### Finding the share of Pt replaced by Cu that gives Cd2Pt (antifluorite) a chosen density

Here we search for one setting. What share of Pt replaced by Cu brings the density of Cd2Pt (antifluorite) to 10.59 g/cm³? We accept any result within 0.10 g/cm³. The runs use UPET with PET-OMAD-S. The available settings are 0, 25, 50, 75 and 100 %. No values in between can be computed here.

We start at 50 %. The result is 9.60 g/cm³. We are too low, and one point says nothing about the slope. Next we run at 0 %, and get 10.99 g/cm³.

Fit a straight line to the last two points. The target falls at roughly 14 %. So we run at 25 %, the nearest setting. We get 10.30 g/cm³. The search ends without a match. Settings 0 % and 25 % are neighbours, and the target of 10.59 g/cm³ falls between their results. Neither result is close enough. The nearer one is 25 %, at 10.30 g/cm³. Drawing a straight line between them, we would expect the target at about 14 %.